We now ask which of 13 crystals that contain vanadium has a density of states near the Fermi level of 0.545 states/eV per atom, within 0.010 states/eV per atom. The density of states near the Fermi level is calculated with revTPSS in VASP, one candidate at a time. From earlier calculations, the volume per atom of each candidate is already known. The values are listed below.

```
candidate          volume per atom (Å³)
V2AlC (P6_3/mmc)                  11.76
VPb2 (P6_222)                     22.21
VRu (CsCl type)                   13.22
Ti2VMoSi4 (Pmmm)                  13.79
ZrTi2VSi4 (Pmmm)                  14.61
NbVC2 (P4/mmm)                    10.14
Ti2TaVSi4 (Pmmm)                  14.11
Zr2VC3 (P-3m1)                    11.53
Ti2VC3 (P-3m1)                     9.64
ZrTiVN3 (P3m1)                    10.06
TiVCN (R3m)                        9.26
Nb2VC3 (P-3m1)                    10.54
Ti2VSi4Ge2 (C222)                 13.71
```

In earlier results for crystals that contain vanadium, crystals whose volume per atom is larger mostly have a density of states near the Fermi level that is higher. This gives us a reasonable order in which to try the candidates.

The calculation for NbVC2 comes first and gives 0.503 states/eV per atom. We are below the target, and a crystal with a larger volume per atom comes next: Zr2VC3, at 11.53 Å³. Its result is 0.399 states/eV per atom. The calculation for Zr2VC3 moved away from the target. This shows that the volume per atom is not the only thing that counts, and we continue. Since the value is too low, the next candidate should have a larger volume per atom. We take VRu, with 13.22 Å³, which gives 1.571 states/eV per atom. The last two results give a linear estimate. The target should lie at a volume per atom of about 11.74 Å³. Among those left, V2AlC is closest at 11.76 Å³. It yields 0.546 states/eV per atom. The result lies within the tolerance, which makes this the crystal sought. No further candidates need to be checked.